Searching crystals of space group P3m1 for a target Fermi velocity

The search covers 9 crystals of space group P3m1, looking for a Fermi velocity of 3.128 ×10⁵ m/s with a tolerance of 0.200 ×10⁵ m/s. Each candidate is calculated separately with PBEsol in FLEUR MaX-R8.1. Before these calculations, the geometries were relaxed with PBE.

Each candidate comes with a known mean atomic mass, listed here.

```
candidate	mean atomic mass (u)
WMoN2	77.0
NiAuSnBi	145.8
In2CuSn	103.0
AlPtIr	138.1
VMoC	53.0
AlInSbN	69.4
AlCuPt	95.2
CdSnN2	64.8
CoNiRu2	79.9
```

Earlier results for crystals of space group P3m1 show that those with a higher mean atomic mass mostly have a higher Fermi velocity, and this guides the choice of candidates. First, CdSnN2 is calculated, giving a Fermi velocity of 1.809 ×10⁵ m/s. With the result below the target, the search moves to a higher mean atomic mass and takes CoNiRu2 (79.9 u), which gives 2.998 ×10⁵ m/s. With this result the crystal sought is found, and no further candidates are examined.